We seek, among 14 films with (001) faces, a crystal whose minimum direct gap is 2.23 eV, to within 0.20 eV. Candidates are calculated one after another with r2SCAN in the unnamed plane-wave code.

Earlier calculations give the mean nearest-neighbour distance of every candidate. These values are collected in the following table.

| candidate | crystal structure | film | mean nearest-neighbour distance (Å) |
|---|---|---|---|
| CaC2(001) | I4/mmm | 6.3 Å | 1.674 |
| Li2TiF6(001) | P4_2/mnm | 4.5 Å | 1.878 |
| CdO(001) | P4_2/mnm | 7.2 Å | 2.113 |
| WPbO4(001) | I4_1/a | 14.9 Å | 1.914 |
| KNa2SbS4(001) | I-42m | 3.9 Å | 2.589 |
| Li2O(001) | Pnma | 14.6 Å | 1.906 |
| Li2SO4(001) | P2_1/c | 7.9 Å | 1.595 |
| MgTaNbO6(001) | P-42_1m | 9.2 Å | 1.876 |
| Zr3HfO8(001) | Immm | 6.9 Å | 1.997 |
| TaInSe2S2(001) | P2_1/c | 6.3 Å | 2.413 |
| GeO2(001) | P4_12_12 | 18.0 Å | 1.728 |
| TiO2(001) | I4_1/amd | 9.7 Å | 1.931 |
| LaAs(001) | rock salt | 9.2 Å | 3.042 |
| InSb(001) | Pa-3 | 11.9 Å | 2.796 |

Among films with (001) faces, a larger mean nearest-neighbour distance has in earlier results mostly gone together with a smaller minimum direct gap. The search draws on this tendency.

A first calculation for CaC2(001) gives a minimum direct gap of 2.73 eV.

The next candidate, GeO2(001), has a larger mean nearest-neighbour distance of 1.728 Å, since the last result was too high. It gives 2.79 eV.

The result for GeO2(001) moved away from the target, against the rule of thumb. The mean nearest-neighbour distance is evidently not all that counts. The search continues. The next candidate, MgTaNbO6(001), has a larger mean nearest-neighbour distance of 1.876 Å, since the last result was too high. It gives 2.16 eV.

This value is close enough to the target of 2.23 eV. The search among the crystals ends here.